The task in this entry is to find the biaxial strain in the (001) plane at which the in-plane stress of In2AsP (P-4m2) comes to −2.04 GPa, with a tolerance of 0.20 GPa. I use PBEsol in the unnamed code. Only the settings -2.4, -1.2, +1.2 and +2.4 % are open to calculation.

I start at +2.4 % and obtain 1.75 GPa. With the value too high at this point, I use the fact that more stretching needs more tensile stress. Accordingly I run −1.2 % next, which gives −1.01 GPa. Drawing a straight line through the two latest results, I expect the target at roughly −2.5 %. The nearest setting I can use is −2.4 %. It gives −2.11 GPa. This is within the tolerance, so I stop here.